**The pressure at which LaAlO3 (R-3c) has the wanted lattice parameter a**

The question is which pressure gives LaAlO3 (R-3c) a lattice parameter a of 5.3283 Å, to within 0.0050 Å. I answered it with PET-OMAD-S calculations in UPET 0.3.1. Runs are only available at 0, 3, 6, 9 and 12 GPa.

I started at 0 GPa and got 5.3808 Å. So far the result is too high. Because pressure usually shortens the lattice parameters, the setting moves to 6 GPa, which gives 5.3250 Å. That is close enough, so the search stops after two runs. For exactly 5.3283 Å, interpolation gives about 5.65 GPa.